**Which of the crystals that contain magnesium has the wanted minimum direct gap**

Calculations with r2SCAN in the unnamed code, one candidate at a time, should find which of 11 crystals that contain magnesium has a minimum direct gap of 1.984 eV within 0.100 eV.

For each candidate, the formation energy is already known from earlier calculations:

| candidate | structure | formation energy (eV/atom) |
|---|---|---|
| Mg2ZnCd2Te5 | R3m | -0.750 |
| MgSe | wurtzite | -1.472 |
| Mg2Pb2TeSe3 | P3m1 | -0.857 |
| MgSiO3 | Pnma | -2.868 |
| MgZnCd2S4 | Pmmm | -0.923 |
| Mg3As2 | P-3m1 | -0.765 |
| MgZn7O8 | P3m1 | -1.787 |
| SrMg2AsP | P4mm | -1.016 |
| MgCo2O4 | spinel | -1.847 |
| Mg8SiGe2Sn | I4/mmm | -0.280 |
| MgPb2TeSe2 | Immm | -0.793 |

The choice follows a trend from earlier results for crystals that contain magnesium: those with a higher formation energy mostly have a smaller minimum direct gap. For MgSe, the first candidate, the calculated minimum direct gap is 3.353 eV. The result lies above the target. We therefore turn to Mg2Pb2TeSe3, whose formation energy of -0.857 eV/atom is higher, and obtain 1.963 eV. That matches the target of 1.984 eV, and the search stops after two runs.